# Finding the thickness of a film with (100) faces that gives MgSiO3 (C2/m) a target band gap

The aim here is to find the thickness of a film with (100) faces at which MgSiO3 (C2/m) has a band gap of 3.19 eV, within 0.02 eV, using PBEsol calculations in VASP. Runs are possible at 5.2, 10.3, 15.5 and 20.7 Å and at no other setting.

Starting at 20.7 Å gives a value of 3.28 eV.
The first run used a setting at the end of the available range, and its result was too high. Only settings on one side therefore remain, and the next to try is 10.3 Å, which gives 3.18 eV.
This meets the target of 3.19 eV within the tolerance, which concludes the search.